Sought is a crystal among 10 crystals that contain tantalum whose band gap is 2.39 eV (within 0.10 eV). Candidates are calculated one after the other with PBEsol, using Quantum ESPRESSO 7.5.

Values of formation energy, known for each candidate from previous calculations, are summarised in the following table.

| candidate | formation energy (eV/atom) |
|---|---|
| Li16Ta2As8O (R-3) | -0.7618 |
| TaGaPb2N4 (P4mm) | -0.1751 |
| TaInSeS (Pmc2_1) | -0.8046 |
| TiTaSiGe (Pmm2) | -0.4042 |
| TaWMo3As5 (P3m1) | -0.2559 |
| MgTaNbO6 (P-42_1m) | -2.8641 |
| K3TaSb2O9 (Cmmm) | -1.9661 |
| Sc2TaNbO8 (C222) | -3.2036 |
| Li2TaVS6 (R3) | -0.9089 |
| LaTaZn2N4 (I-4m2) | -0.5806 |

The candidates were chosen with the help of a trend seen in earlier results for crystals that contain tantalum: where the formation energy is higher, the band gap is mostly smaller.

The first candidate is TiTaSiGe, for which 0.00 eV is obtained.

The result is below the target. Sc2TaNbO8, whose formation energy is lower (-3.2036 eV/atom), is calculated next, and 2.39 eV is obtained.

With this, the sought crystal is found, and no further candidates were calculated.